## Finding the strain along [1-100] under uniaxial stress that gives Li2TaNbO6 (R3) a chosen band gap

At which strain along [1-100] under uniaxial stress does the band gap of Li2TaNbO6 (R3) reach 3.420 eV, within 0.005 eV? Calculations with PBE in CP2K answer this. Before these calculations, the structures were relaxed with PBEsol. Calculations can be run only at the settings 0, +0.8, +1.6 and +2.4 %, so the answer has to be taken from among these values.

The first run, at 0 %, gives 3.521 eV.

The first run used a setting at one end of the available range, and its result was too high. Only settings on one side of it remain, so the next run uses +0.8 %, which gives 3.489 eV.

A straight line through the last two runs reaches the target at about +2.52 %. The nearest available setting is +2.4 %, which gives 3.419 eV.

The target, 3.420 eV, is reached within the tolerance, so the search ends.